We look for the pressure that gives TaRu2W (Pmmm) a lattice parameter b of 3.601 Å, to within 0.002 Å. Each run is a PBEsol calculation in VASP 6.6.1. Each run must use one of the listed settings. These are 0, 5, 10, 15 and 20 GPa.

First try: 0 GPa. This gives 3.625 Å. We know that pressure usually shortens the lattice parameters. The current value is too high. This points to 5 GPa as the next setting. The result is 3.611 Å.

Next comes a linear estimate. The last two runs point to about 8.6 GPa. At 10 GPa, the closest setting, the result is 3.600 Å. It meets the tolerance. In total the search took three runs.